For Si2GeC (I-42d), what biaxial strain in the (001) plane gives a volume per atom of 14.538 Å³ within 0.030 Å³? Calculations with PET-MAD-S 1.6+D3(BJ), done in UPET, will tell us. Keep in mind that the search is limited to the settings -1, 0, +1 and +2 %, because runs can only be carried out at these.

We begin at 0 % and obtain 14.690 Å³.

The result so far is too high. Since stretching a crystal usually gives it more volume, the next setting should lie on the side that corrects this, so we ran −1 %, which gave 14.518 Å³.

This result meets the target within the tolerance, so we stopped the search at this point.